Searching films that contain phosphorus for a target electron affinity

We look for a crystal with an electron affinity of 3.45 eV, give or take 0.05 eV, among 12 films that contain phosphorus. The electron affinity is computed for one candidate after another, with HSE06@PBE in GPAW 26.7.0. For the structures, we relied on a prior relaxation with PBE.

The table below lists the band gap for each candidate, taken from earlier calculations.

| candidate | crystal structure | film | band gap (eV) |
|---|---|---|---|
| Al2Ga2AsP3(010) | Cm | 3.9 Å | 2.8 |
| InP(110) | – | 13 Å, P at the surface | 1.6 |
| Al3As2P(010) | Imm2 | 18.0 Å | 1.7 |
| BP(10-10) | wurtzite | 11.1 Å | 1.3 |
| GaBP2(11-20) | P3m1 | 8.8 Å | 1.3 |
| Al4GaAsP4(010) | Cm | 7.9 Å | 2.1 |
| Ga4SbAsP2(100) | – | 8 Å, Sb at the surface | 2.0 |
| Ga4As3P(010) | Cm | 4.0 Å | 2.3 |
| Mg2PCl(11-20) | P3m1 | 11.9 Å | 2.3 |
| In2AsP(10-10) | – | 8 Å, P at the surface | 1.5 |
| Al5As4P(100) | Imm2 | 6.0 Å | 0.9 |
| AlGa2AsP2(11-20) | P3m1 | 5.9 Å | 1.1 |

Among films that contain phosphorus, a larger band gap has mostly gone with a smaller electron affinity in earlier results. We use that to guide the choice. We start with BP(10-10), which gives an electron affinity of 4.10 eV. Being too high, this points towards a larger band gap. The candidate Ga4SbAsP2(100), with a band gap of 2.0 eV, gives 3.52 eV. The linear estimate from the last two results is a band gap of about 2.1 eV. We take Al4GaAsP4(010), at 2.1 eV the nearest one left, and get 3.97 eV. With Al4GaAsP4(010), the result went the wrong way despite the rule of thumb. The band gap is not the whole story, but we continue. Being too high, this points towards a larger band gap. The candidate Al2Ga2AsP3(010), with a band gap of 2.8 eV, gives 3.47 eV. We have our answer: Al2Ga2AsP3(010), with 3.47 eV. That took four runs.